The aim is a mean nearest-neighbour distance of 2.1809 Å for NbMoN2 (P-3m1), within 0.0010 Å, and the biaxial strain in the (0001) plane needed for it is determined by calculation (PET-MAD-S 1.6, UPET 0.3.1). Runs are possible at -2, -1, 0, +1 and +2 % and at no other settings.

A first run was made at 0 %, giving 2.1954 Å. Because stretching a crystal usually moves its atoms apart, a value that is too high indicates on which side the next setting should lie. The run is therefore made with -2 %. It gives 2.1805 Å. The tolerance is met, so the search is ended here.